Among 15 crystals that contain carbon, the aim is to find one whose shear modulus is 154 GPa, within 7 GPa. Each candidate is calculated in turn with PBEsol using the unnamed plane-wave code.

For each candidate, the formation energy is already known from earlier calculations:

| candidate | structure | formation energy (eV/atom) |
|---|---|---|
| TiNb2SiC4 | P3m1 | 0.0136 |
| SnC | zinc blende | 0.7512 |
| HfTaAlC | P-6m2 | −0.6736 |
| TaMo2C2N | P-3m1 | −0.3010 |
| ZrCoBC | P4/nmm | −0.6885 |
| Zr2NbC2N | P-3m1 | −1.2095 |
| ZrV2CN2 | Imm2 | −1.0840 |
| HfTa2NbC4 | C2/m | −0.7748 |
| Ta2Al3C4 | P6_3/mmc | −0.2976 |
| TaMo2CN2 | P3m1 | −0.6413 |
| WMoC | I-4m2 | −0.0995 |
| Ti2VC3 | Immm | −0.8020 |
| ScAuC | P6_3mc | 0.0770 |
| TaNb2C3 | R32 | −0.2237 |
| ScTaC2 | Fd-3m | −0.7664 |

The choice is guided by a trend seen in earlier results for crystals that contain carbon: those with a higher formation energy mostly show a lower shear modulus.

Starting with TaNb2C3, the shear modulus comes out at 121 GPa. Since the value is too low, the search turns to a lower formation energy, choosing TaMo2CN2 (−0.6413 eV/atom). It gives 218 GPa. On a straight line through the two latest results, the target corresponds to a formation energy near −0.3658 eV/atom. Next is TaMo2C2N, the closest of those left at −0.3010 eV/atom. It gives 150 GPa. That matches the target of 154 GPa, and the search stops with this crystal.